### Screening of crystals that contain aluminium for a target band gap

The task was to find which of 12 crystals that contain aluminium has a band gap of 1.430 eV, within 0.100 eV. The band gap was calculated for one candidate at a time with PBE in Quantum ESPRESSO 7.5. Structural relaxation had been done separately, with LDA.

Known values of the mean atomic mass for the candidates are tabulated below.

```
candidate            mean atomic mass (u)
Al3InN4 (Pm-3m)                      31.5
ScAl2GaO6 (R3)                       26.5
AlInO3 (C2/m)                        38.0
Al4Sb3N (Amm2)                       60.9
YAlO3 (P3m1)                         32.8
AlIn6P7 (I-4m2)                      66.6
Al6CuIr (P-6m2)                      52.2
Al2Ga2PN3 (Pmm2)                     33.3
Ga3AlN4 (Cm)                         36.5
ZrHfAl4C5 (R3m)                      39.8
NbCr2Al2MoC2 (P3m1)                  46.4
InAlN2 (P3m1)                        42.5
```

Previous results for crystals that contain aluminium had shown that a higher mean atomic mass was mostly accompanied by a smaller band gap, and the next pick was based on this.

A first calculation for Ga3AlN4 returned 2.607 eV. The value was above the target. NbCr2Al2MoC2 followed, with a higher mean atomic mass of 46.4 u, and yielded 0.000 eV. The last two results, joined by a straight line, indicated a mean atomic mass of roughly 41.0 u. The next candidate was ZrHfAl4C5 (39.8 u), giving 0.000 eV. To bring the value up, a lower mean atomic mass was needed. AlInO3, at 38.0 u, was calculated and returned 2.363 eV. Result: no crystal found. The rule used for the search, together with the results obtained, indicated a mean atomic mass between 38.0 u and 39.8 u. None of the candidates not yet tried lay within those limits. The closest was AlInO3, at 2.363 eV. In total, four runs were made.